The question is at which number of layers the minimum direct gap of GaSe (P-6m2) reaches 0.92 eV, within 0.05 eV. I answer it with LDA calculations in VASP. Before these calculations, I had relaxed the crystal structures with PBE+D3(BJ). My calculations are restricted to the settings 1, 2, 3 and 4 layers, so I cannot evaluate any value in between.

Run 1 is at 1 layer. It gives 1.99 eV. I began at the extreme setting of the range. That result was above the target, which leaves only the settings on one side. With 3 layers I get 1.08 eV. The last change was correct in direction but insufficient. The run at 4 layers gives 0.93 eV. With 0.93 eV at 4 layers, the target of 0.92 eV is met. I needed three runs.